Calculations with rVV10 in VASP are carried out on 10 crystals that contain sulfur, one at a time, to find one with a maximum zone-centre phonon frequency without LO shift of 385.19 cm⁻¹, within 5.00 cm⁻¹.

The following table gives the volume per atom of each candidate, taken from previous calculations.

\begin{tabular}{lrr}
\hline
candidate & structure & volume per atom (Å³) \\
\hline
TiSnSe2S2 & P3m1 & 23.35 \\
ZrTiS4 & P-3m1 & 21.32 \\
PdS2 & Pbca & 19.76 \\
WS2 & R3m & 18.58 \\
CdZnS2 & P-6m2 & 25.48 \\
WTeS & P-6m2 & 22.34 \\
PdSeS & P2\_1/c & 21.30 \\
MoS2 & R3m & 18.42 \\
SiS2 & CdI2 type & 18.62 \\
WS2 & P6\_3/mmc & 18.63 \\
\hline
\end{tabular}

Among crystals that contain sulfur, a larger volume per atom has mostly been found together with a lower maximum zone-centre phonon frequency without LO shift in earlier results, and the search is directed accordingly. The first calculation is carried out for WS2 (P6_3/mmc) and yields a maximum zone-centre phonon frequency without LO shift of 417.63 cm⁻¹. As the result is too high, a candidate with a larger volume per atom is taken next. For PdS2 (19.76 Å³), the calculation gives 437.46 cm⁻¹. The calculation for PdS2 moves the result away from the target. Since this contradicts the rule of thumb, the volume per atom cannot be the only relevant factor. The search proceeds with the remaining candidates. Since the result exceeds the target, the next candidate should have a larger volume per atom. PdSeS, at 21.30 Å³, is selected and yields 399.57 cm⁻¹. A linear estimate from the two most recent results puts the target near a volume per atom of 21.88 Å³. The nearest remaining candidate is WTeS (22.34 Å³), which yields 382.16 cm⁻¹. This is the crystal that was sought, and the search concludes here.